The minimum direct gap of MoTeSe (R3m) was calculated with GPAW at the PBE+D3(BJ) level for several values of the biaxial strain in the (0001) plane, until a value of 1.105 eV was reached within 0.010 eV. The search is limited to the values 0, +1, +2 and +3 %, at which calculations can be performed.

The first calculation, performed at 0 %, yielded 1.368 eV. The first run sat at the edge of the available settings and exceeded the target. The search therefore moved inward to +1 %, where the result was 1.276 eV. A linear estimate from the previous two runs suggests +2.9 %. Accordingly, +3 % was chosen as the nearest available setting, yielding 1.108 eV. The deviation from the target of 1.105 eV is smaller than the tolerance, and the search was stopped at this point.